At which pressure does the bulk modulus of C (diamond) reach 482 GPa, within 2 GPa? Calculations with PBEsol in Quantum ESPRESSO 7.5 answer this. Only the settings 0, 3, 6, 9 and 12 GPa are available for calculation.

At 0 GPa, the calculation returns 450 GPa. No setting lies past the first one, and that first run gives a value that is too low. The search therefore turns to the remaining side and tries 6 GPa, which produces 471 GPa. Drawing a straight line through the two latest points puts the target near 9.1 GPa. At 9 GPa, the nearest setting we can use, the value is 482 GPa. That is within the tolerance, so the search stops here.